## Finding the biaxial strain in the (0001) plane that gives WMo3Te6Se2 (P3m1) a chosen density

This section looks for the biaxial strain in the (0001) plane at which WMo3Te6Se2 (P3m1) has a density of 7.684 g/cm³. A deviation of 0.020 g/cm³ is allowed. The calculations use rev-vdW-DF2 in VASP. We were limited to runs at 0, +1.5, +3 and +4.5 %.

The search begins at 0 %. Here the result is 8.021 g/cm³. So far the result is too high. Since stretching a crystal usually lowers its density, the next setting should be +1.5 %. The run with +1.5 % gives 7.843 g/cm³. I drew a straight line through the last two results. It meets the target at about +2.8 %. The nearest setting is +3 %, which gives 7.673 g/cm³. This value is close enough to 7.684 g/cm³. No further runs are needed.